### On the biaxial strain in the (111) plane required for a given band gap in RbAlO2 (Fd-3m)

The aim is to find the biaxial strain in the (111) plane at which RbAlO2 (Fd-3m) has a band gap of 3.280 eV, to within 0.010 eV. Calculations were carried out with PBEsol in VASP. Only the following settings can be computed: -1.6, -0.8, 0, +0.8 and +1.6 %.

A first calculation at 0 % gives a value of 3.354 eV. A second run at +1.6 % is needed to find the direction, since the value so far is too high. It returns 3.205 eV. From a linear estimate based on the last two runs, about +0.79 % is expected to give the target. The calculation is therefore run at +0.8 % and returns 3.281 eV. This agrees with the target of 3.280 eV within the tolerance, and the search ends after three runs.